I wanted to know at which biaxial strain in the (10-10) plane the volume per atom of AlBAsN (R3m) reaches 12.52 Å³, within 0.02 Å³. I answered this with calculations using PET-OMat-S in UPET 0.3.1. I can only run the calculation at the following settings: -2.25, -1.5, -0.75 and 0 %.

A first calculation at 0 % gives 12.68 Å³. So far the value is too high. Since stretching a crystal usually gives it more volume, I moved to -1.5 %, which gives 12.38 Å³. A straight line through the two latest runs points to about -0.80 %. The nearest available setting is -0.75 %, where I obtained 12.53 Å³. This is within the tolerance, so I ended the search here.